# Search over share of Pd replaced by Rh for a target mean nearest-neighbour distance of Pd (fcc)

Goal: a mean nearest-neighbour distance of 2.75 Å (tolerance 0.01 Å) for Pd (fcc), by adjusting the share of Pd replaced by Rh. Method: PBE in Quantum ESPRESSO. Only the settings 0, 25, 50, 75 and 100 % are open to me for calculations.

I started at 25 % and obtained 2.77 Å.

The value is above the target. To find the direction, I tried 50 %, which gave 2.75 Å. The result lies within the tolerance of the target, so no further runs are needed.